Our question is at what pressure the mean nearest-neighbour distance of SrSnPb2 (P4/mmm) reaches 3.434 Å, allowing a tolerance of 0.002 Å. To answer it, we run calculations with PBEsol in VASP. Only 0, 0.5, 1 and 1.5 GPa are available as settings for the runs, and any answer must be chosen from among them.

We begin with a first run at 0 GPa, which gives 3.455 Å.

Because the current value is too high, we need to push it the other way. Here a basic physical fact helps: pressure usually brings the atoms closer together. Following it, we choose 1 GPa and obtain 3.433 Å. The result lies within the tolerance, which means the search is finished. Reaching 3.434 Å took two runs.